At which shear strain between [001] and [110] does the band gap of AlAs (zinc blende) reach 1.995 eV, within 0.010 eV? We answer this with HSE06@PBE calculations in GPAW. Before these calculations, we relax all crystal structures with PBE. For this question, the workflow performs runs at 0, +1.5, +3 and +4.5 % and at no intermediate setting.

Starting at 0 %, the calculation gives 2.144 eV. Because the first run already sits at an extreme setting and its value is too high, the search can only move in one direction. The next run takes +1.5 % and yields 2.078 eV. The last two runs, joined by a straight line, point to roughly +3.4 %. At +3 %, the nearest available setting, the result is 1.996 eV. The target of 1.995 eV is met within the tolerance, so no further run is needed.

The following table collects every run from this report in the order of execution.

```
strain (%)  band gap (eV)
0                   2.144
1.5                 2.078
3                   1.996
```